On the share of Ge replaced by Pb required for a given lattice parameter a of GeO2 (rutile)

The question considered here is which share of Ge replaced by Pb gives GeO2 (rutile) a lattice parameter a of 4.40 Å, to within 0.01 Å. It is answered with r2SCAN+rVV10 calculations carried out in the unnamed plane-wave code. The set of settings at which calculations were possible is limited to 0, 6.25, 12.5 and 25 %.

The search begins at 12.5 %, where the value obtained is 4.48 Å.

This value is too high. Since a single run does not indicate in which direction to proceed, a second calculation is made at 0 %, which yields 4.40 Å. This value meets the target of 4.40 Å within the tolerance, so no further runs are required.